# Finding a crystal with a chosen band gap among crystals that contain silicon

Our task is to find, among 10 crystals that contain silicon, a crystal whose band gap is 2.0 eV, within 0.2 eV. We use TPSS in Quantum ESPRESSO and calculate one candidate after another. A different method, r2SCAN, was used earlier to relax the crystal structures.

The table below lists the mean atomic mass of each candidate, which we already know.

```
candidate           mean atomic mass (u)
TiSi2O6 (C2)                       22.23
Mo5SiB2 (I4/mcm)                   66.18
Ti2RuSi2 (P4/mbm)                  50.59
ZrHfTi2Si8 (Cm)                    49.18
ZnCdSiO4 (Imma)                    38.55
ZrSi2O6 (C2)                       27.04
TiWSi2 (Pmm2)                      71.97
TiSiC2 (P3m1)                      24.99
SiC (P6_3mc)                       20.05
Cs2Sr8Si3S5 (Fmm2)                 67.30
```

Here is a helpful pattern from earlier results: among crystals that contain silicon, the band gap mostly falls as the mean atomic mass rises. So we let the mean atomic mass guide our choice. For SiC, the first one we try, the band gap is 2.4 eV. That is too high, so next we try a crystal with a higher mean atomic mass: TiSi2O6, whose mean atomic mass is 22.23 u. It gives 4.6 eV. TiSi2O6 moved us away from the target, which the rule of thumb did not predict. This shows that the mean atomic mass is only part of the story. We continue the search. Since the result is too high, the next candidate should have a higher mean atomic mass. We take ZrHfTi2Si8 (49.18 u) and get 0.0 eV. The linear estimate from the last two results is a mean atomic mass of about 37.46 u. Among those left, ZnCdSiO4 is nearest at 38.55 u, and its result is 1.9 eV. That is the crystal we wanted. The search ends here.